The task is to find, among 9 films with (11-20) faces, one whose net spin moment per atom equals 0.23 μB to within 0.04 μB. Candidates are calculated one after another with PBEsol, using Quantum ESPRESSO 7.5. Earlier calculations provide the mean nearest-neighbour distance of each candidate, as listed below.

```
candidate	crystal structure	film	mean nearest-neighbour distance (Å)
TaVN2(11-20)	P-6m2	8.5 Å	2.03
Fe2AsI(11-20)	P-6m2	5.6 Å	2.36
Ni2Pd(11-20)	P-3m1	5.2 Å	2.40
CoNi(11-20)	WC type	6.1 Å	2.37
NiPd(11-20)	R-3m	6.6 Å	2.48
Co2PBr(11-20)	P-6m2	4.8 Å	2.19
TiCrSb2(11-20)	P-3m1	6.1 Å	2.68
Co3Si2(11-20)	P-6m2	5.6 Å	2.28
FePd(11-20)	R-3m	9.3 Å	2.54
```

Previous results for films with (11-20) faces reveal that the mean nearest-neighbour distance and the net spin moment per atom tend to rise together, those with a larger mean nearest-neighbour distance mostly having a larger net spin moment per atom. This helps to narrow the search. Calculated first, FePd(11-20) has a net spin moment per atom of 1.63 μB. The last result lies above the target, which points to a crystal with a smaller mean nearest-neighbour distance. Co2PBr(11-20), at 2.19 Å, produces 0.34 μB. Since the value is too high, the next candidate should have a smaller mean nearest-neighbour distance. TaVN2(11-20), with 2.03 Å, gives 0.15 μB. No crystal emerged from this search. According to the results and the rule that steered it, the crystal in question ought to have a mean nearest-neighbour distance of between 2.03 Å and 2.19 Å, but none of the candidates still untried lies there. The nearest value, 0.15 μB, belonged to TaVN2(11-20).